Which of 8 crystals of three elements has a band gap of 2.7 eV, within 0.1 eV? The band gap is calculated for one candidate at a time, with HSE06+D4 in the unnamed code. The crystal structures had been relaxed with PBE before these calculations. The mean atomic mass of each candidate is already known and is listed below.

```
candidate	structure	mean atomic mass (u)
ZnCdO2	P3m1	52
SrAuAs	P6_3/mmc	120
Ga3As2P	Imm2	65
Al2AsP	Cm	40
CaMg2As2	P-3m1	48
MgZnO2	P3m1	30
SrCaO2	R-3m	40
MgZn7O8	Pm	38
```

For crystals of three elements, earlier results indicate that the band gap mostly falls as the mean atomic mass rises. Candidates were therefore chosen on this basis. First, Ga3As2P is calculated, giving a band gap of 1.5 eV. Since the value is too low, a candidate with a lower mean atomic mass is chosen. Al2AsP (40 u) gives 2.1 eV. A crystal with a lower mean atomic mass is required, as the last value is too low. MgZnO2, whose mean atomic mass is 30 u, yields 3.1 eV. The straight line through the two latest results indicates a mean atomic mass of about 34 u. Among those left, MgZn7O8, at 38 u, is nearest. It yields 2.7 eV. The target of 2.7 eV is matched within the tolerance by this crystal, and the search was closed after four runs.